For Ge2SeS (Pmc2_1), we search for the number of layers that gives a band gap of 1.216 eV within 0.020 eV. The calculations use LDA in PySCF. The crystal structures come from an earlier relaxation with rev-vdW-DF2. Only the settings 1, 2, 3 and 4 layers are open to calculation.

We start at 3 layers and obtain 0.946 eV. This lies below the target, and a single run does not show which way to go, so we make a second run at 2 layers, which gives 1.094 eV. The last step goes the right way but not far enough, so we continue to 1 layer and obtain 1.205 eV. The result meets the target within the tolerance, and the search stops after three runs.